### Finding the biaxial strain in the (11-20) plane that gives Mg2ZnO3 (P-3m1) a chosen band gap

Using SCAN in VASP 6.6.1, we vary the biaxial strain in the (11-20) plane for Mg2ZnO3 (P-3m1) until its band gap comes to 3.868 eV, within 0.010 eV. Before these calculations, all structures had been relaxed with PBEsol. We can run the calculations at -1, -0.5, 0, +0.5 and +1 %, and at no other settings.

At 0 %, the first result is 3.788 eV. Too low so far, and with one point the direction is unknown. The run at +1 % gives 3.634 eV.

From the last two runs, a linear estimate places the target at about −0.52 %. At −0.5 %, the nearest available setting, we obtain 3.830 eV. A linear estimate from the last two runs puts the target near −0.79 %. We run at −1 %, the closest setting available, and get 3.871 eV. This meets the target of 3.868 eV within the tolerance, so no further runs are needed. In total the search took four runs.